The aim is to find, among 12 crystals that contain aluminium, one with a Young's modulus of 162 GPa (tolerance 7 GPa). Candidates are calculated one by one using SevenNet-l3i5 in SevenNet 0.13.0.

Previous calculations supply the mean nearest-neighbour distance of each candidate, shown in the table that follows.

```
candidate            mean nearest-neighbour distance (Å)
AlInFe2Co4 (P4/nmm)                               2.4990
NbAlO4 (I-4m2)                                    1.9507
YScAl2O6 (P-3m1)                                  1.9345
MnAlFe2 (Heusler)                                 2.4603
MgAlSi (P4/nmm)                                   2.6665
Zn3AlGa2In3O12 (Cm)                               1.9855
Al3Te2S (P-3m1)                                   2.7526
Nb3AlGa2N8 (Pm)                                   1.9371
Al2Ga2InAs5 (Cm)                                  2.5048
GaAl3N4 (P-43m)                                   1.9125
Al2CoCu2 (R3m)                                    2.5302
GaAlSb2 (P4/mmm)                                  2.8731
```

Earlier results for crystals that contain aluminium show that those with a larger mean nearest-neighbour distance mostly have a lower Young's modulus, and this guided the choice of candidates.

Starting with Al2CoCu2, the calculated Young's modulus is 146 GPa. With the result too low, the next choice is MnAlFe2, which has a smaller mean nearest-neighbour distance (2.4603 Å). The calculation gives 173 GPa. Taking the last two results as points on a straight line places the target at a mean nearest-neighbour distance near 2.4888 Å. With 2.4990 Å, AlInFe2Co4 is the nearest remaining candidate. It gives 158 GPa. The search ends with this crystal, whose result is within the tolerance.